## Screening crystals of space group I4_1md that contain oxygen for a particular band gap

One at a time, 10 crystals of space group I4_1md that contain oxygen are examined with PBE in GPAW 26.7.0 to find a crystal whose band gap comes to 3.4 eV, within 0.1 eV. Earlier calculations provide the formation energy of each candidate, as listed below.

| candidate | formation energy (eV/atom) |
|---|---|
| YNbO4 | -3.09 |
| YTaO4 | -3.17 |
| Ba2O3 | -2.04 |
| TiGeO4 | -2.26 |
| GePbO4 | -1.13 |
| NbVO4 | -2.50 |
| NbNO | -1.71 |
| NbCrO4 | -2.38 |
| SnSiO4 | -1.97 |
| HfSiO4 | -2.83 |

Previous results for crystals of space group I4_1md that contain oxygen reveal that the formation energy and the band gap tend to move in opposite directions, those with a higher formation energy mostly having a smaller band gap. This helps to narrow the search.

The first candidate is TiGeO4, whose band gap comes out as 1.4 eV. With the value below the target, YTaO4 is chosen for its lower formation energy of -3.17 eV/atom. Its result is 3.3 eV. The result identifies this crystal as the one sought, which concludes the search.